The goal is the pressure at which Li2MgSi2O6 (R-3) has a band gap of 6.78 eV, to within 0.07 eV. Each run uses PBE in Quantum ESPRESSO 7.5. Only 0, 3, 6, 9 and 12 GPa are open to calculation.

We start at 0 GPa and get 3.54 eV. The value from the first run is too low. That run used an extreme setting, so every remaining setting lies on one side. We try 6 GPa next and get 6.38 eV. That is closer, yet still short of the target. So we continue to 9 GPa and get 6.57 eV. The linear estimate from the last two runs is about 12.3 GPa. We take 12 GPa, the nearest available, and obtain 6.75 eV. Close enough to the target of 6.78 eV. The search ends after four runs.